The objective is to find, among 14 crystals that contain zinc, a crystal whose density is 4.8 g/cm³ within 0.2 g/cm³. Each candidate is calculated separately with PET-MAD-S 1.6 in UPET 0.3.1.

Known values of the mean atomic mass for the candidates are as follows.

| candidate | mean atomic mass (u) |
|---|---|
| ZnNiSb (half-Heusler) | 82 |
| Zn2Si (cubic Laves) | 53 |
| Ca2ZnF6 (Immm) | 29 |
| ZnCdSi (P-6m2) | 69 |
| ZnHg2Te3 (Cc) | 142 |
| Mg5ZnBiAsP2 (Amm2) | 53 |
| La4MgZn3 (Im-3m) | 97 |
| ZnCd2Pt (P4/mmm) | 121 |
| Y2ZnCu (Heusler) | 77 |
| Zn2Cd3HgTe6 (P3m1) | 120 |
| LiZnAs (half-Heusler) | 49 |
| Mg3ZnTe4 (P6_3mc) | 81 |
| ZnCdSe2 (Pmc2_1) | 84 |
| MgZnO2 (P-4m2) | 30 |

For crystals that contain zinc, earlier results indicate that the density is mostly higher where the mean atomic mass is higher. This trend is used to select the next candidate.

The search begins with ZnCdSe2. Its density is calculated as 5.4 g/cm³. Since the result exceeds the target, the next candidate should have a lower mean atomic mass. This is Y2ZnCu (77 u), which gives 5.9 g/cm³. The value for Y2ZnCu departs from the target in the direction opposite to that expected. Factors other than the mean atomic mass are therefore involved. The search is continued. With the result too high, a candidate with a lower mean atomic mass is selected, namely Zn2Si at 53 u. It yields 5.8 g/cm³. The result lies above the target, so MgZnO2 is taken next because of its lower mean atomic mass of 30 u. It gives 4.3 g/cm³. To raise the result, the next crystal has a higher mean atomic mass: LiZnAs, at 49 u. Its calculation gives 4.8 g/cm³. This crystal matches the target of 4.8 g/cm³ within the tolerance. The search ends after five runs.